We searched 11 crystals that contain indium for one with a volume per atom of 32.661 Å³, within 0.500 Å³, computing the volume per atom of each candidate in turn with SOGGA in VASP. For each candidate the mean atomic mass was known beforehand, as the table shows.

| candidate | structure | mean atomic mass (u) |
|---|---|---|
| In3AgSbAsSe2 | Pmm2 | 100.87 |
| InCuSe2 | I-42d | 84.08 |
| ZnIn2SnSb4 | Pmm2 | 112.60 |
| InAs | rock salt | 94.87 |
| In4SeC2S | I-4 | 74.29 |
| GaInSb2 | P-4m2 | 107.02 |
| InAs | zinc blende | 94.87 |
| InSb | zinc blende | 118.29 |
| Al3GaIn2N6 | P3m1 | 38.70 |
| AgInTe2 | I-42d | 119.47 |
| AlIn3Se4 | Pm-3m | 85.92 |

Among crystals that contain indium, a higher mean atomic mass has mostly gone with a larger volume per atom in earlier results, and this guides which candidate to try.

The first candidate is GaInSb2, whose volume per atom comes out as 31.183 Å³. The result is under the target, so the next choice was ZnIn2SnSb4, with its higher mean atomic mass of 112.60 u. It gives 32.522 Å³. This is within the tolerance, so the crystal sought has been found after two runs.